# Finding the strain along [001] under uniaxial stress that gives Th2CeO6 (Immm) a chosen transverse strain

In this example, the question is at which strain along [001] under uniaxial stress the transverse strain of Th2CeO6 (Immm) reaches 0.269 %, within 0.050 %. To answer it, we run calculations with r2SCAN+D4 in the unnamed plane-wave code. You cannot pick any value you like here. Runs are possible at -1.6, -0.8, +0.8 and +1.6 %, and at no other settings.

Our first try is at +1.6 %, and it gives -0.486 %. So far the value is too low. Since a crystal that is stretched in one direction usually shrinks across it, the next setting should lie on the side this points to, so we try -0.8 %. It gives 0.273 %. This result is close enough to the target of 0.269 %, and the search stops here after two runs.